Problem: at which biaxial strain in the (11-20) plane does the volume per atom of BP (wurtzite) reach 12.406 Å³, to within 0.030 Å³? This is answered by calculations with GFN1-xTB in tblite. The available settings are 0, +0.8, +1.6 and +2.4 %. Runs cannot be performed anywhere else.

A first calculation at 0 % yields 11.982 Å³. At present the value is too low. It is known that stretching a crystal usually gives it more volume, so the search moves to +0.8 %. This gives 12.144 Å³. Linearly, the target would lie at about +2.09 %. The closest setting available is +2.4 %. It gives 12.477 Å³. With the target between the values at +0.8 % and +2.4 %, we take +1.6 % and find 12.309 Å³. No setting meets the tolerance. The neighbouring settings +1.6 % and +2.4 % give results either side of the target of 12.406 Å³, but neither lies close enough. The nearer is +2.4 %, with 12.477 Å³, and a straight line between the two results reaches 12.406 Å³ at about +2.06 %.